# Which biaxial strain in the (001) plane gives MgZnO2 (C2/m) the wanted volume per atom

For MgZnO2 (C2/m), the biaxial strain in the (001) plane that gives a volume per atom of 9.71 Å³, within 0.03 Å³, is sought here with PBEsol in the unnamed code. The accessible settings are limited to -1.5, 0, +1.5 and +3 %, and no intermediate values can be run.

The first run, at 0 %, gives 9.53 Å³.

It is known that stretching a crystal usually gives it more volume. With the current value too low, the search moves to +1.5 %, and the run returns 9.71 Å³.

Here the result falls within the tolerance, which concludes the search.